Out of 9 crystals of space group Pmm2 that contain ruthenium, the goal is one with a density of states near the Fermi level of 0.904 states/eV per atom, within 0.030 states/eV per atom. Candidates are calculated one after another with r2SCAN in VASP. The crystal structures were relaxed beforehand with PBE, not with the method used for these values. The mean atomic mass is already known for every candidate, as listed below.

| candidate | mean atomic mass (u) |
|---|---|
| FeRuSb2O6 | 49.6 |
| TaNbCoRu5 | 104.8 |
| TiRuBi2O6 | 66.3 |
| TaNbRhRu5 | 110.3 |
| AlRuBi2O6 | 64.2 |
| TaNbIrRu5 | 121.4 |
| TiRuPb2O6 | 65.9 |
| TaNbPtRu5 | 121.8 |
| Ti3Al3Ru2 | 53.3 |

For crystals of space group Pmm2 that contain ruthenium, previous results suggest that the mean atomic mass and the density of states near the Fermi level tend to rise together. So a candidate with a higher mean atomic mass is likely to have a higher density of states near the Fermi level as well. The calculation for Ti3Al3Ru2, the first candidate, gives 0.606 states/eV per atom. That is too low, so the next candidate should have a higher mean atomic mass: TiRuPb2O6, with 65.9 u. It gives 0.139 states/eV per atom. So TiRuPb2O6 didn't follow the trend. Its result is further off, and the mean atomic mass is evidently not all that counts. We are below the target, so I chose TaNbPtRu5, which has a higher mean atomic mass (121.8 u). The calculation gives 0.911 states/eV per atom. So this crystal is the one, found after three runs.